Finding the biaxial strain in the (110) plane at which ZrCo2Si2 (I4/mmm) reaches a target mean nearest-neighbour distance

Our aim is to find the biaxial strain in the (110) plane at which ZrCo2Si2 (I4/mmm) has a mean nearest-neighbour distance of 2.351 Å, within 0.002 Å. To this end we carry out a series of SevenNet-l3i5 calculations in SevenNet. Here the choice is limited: a run can be performed at -3, -2, -1 and 0 %, and at no other setting.

At 0 %, the first calculation gives a value of 2.376 Å. To correct a value that is too high, we use the fact that stretching a crystal usually moves its atoms apart. It points to -1 % as the next setting, for which we find 2.364 Å.

By a linear estimate from the last two runs, the target should lie at about -2.1 %. The run at -2 %, the nearest setting available, gives 2.352 Å. The result therefore lies close enough to the target of 2.351 Å, and we stop after three runs.